Dependence of the density of V2CO (R-3m) on pressure

We sought the pressure at which the density of V2CO (R-3m) reaches 6.039 g/cm³ within 0.007 g/cm³, using PBEsol calculations in VASP 6.6.1. Calculations are available only at the following settings: 0, 1.5, 3 and 6 GPa.

An initial calculation at 0 GPa yields 5.986 g/cm³.

Because pressure raises the density, a value that is too low indicates on which side the target lies. The next run was therefore made at 3 GPa and yielded 6.052 g/cm³.

The results at 0 GPa and 3 GPa bracket the target. A run at the intermediate setting 1.5 GPa gives 6.019 g/cm³.

Between the neighbouring settings 1.5 GPa and 3 GPa, the computed values enclose the target of 6.039 g/cm³, yet both lie outside the tolerance. The best available result is therefore that of 3 GPa, 6.052 g/cm³. On linear interpolation, the target would be reached at approximately 2.4 GPa.